The question is which share of Rb replaced by K brings the lattice parameter a of Rb4SeS4 (P-43m) to 6.811 Å, within 0.010 Å. Calculations with MACE-MPA-0 in MACE 0.3.16 answer it. The set of possible settings is limited to 0, 25, 50, 75 and 100 %.

Starting at 100 % yields 6.591 Å. The first setting lay at the edge of the range. The resulting value was too low. The search could only continue in one direction. It continued with 50 %. The value there is 6.743 Å.

A straight line through the last two results points to roughly 28 %. The next run uses 25 %, the nearest setting. It yields 6.812 Å. The result lies within the tolerance. No further runs are needed.

Below is the full list of runs, from first to last.

| share replaced (%) | a (Å) |
|---|---|
| 100 | 6.591 |
| 50 | 6.743 |
| 25 | 6.812 |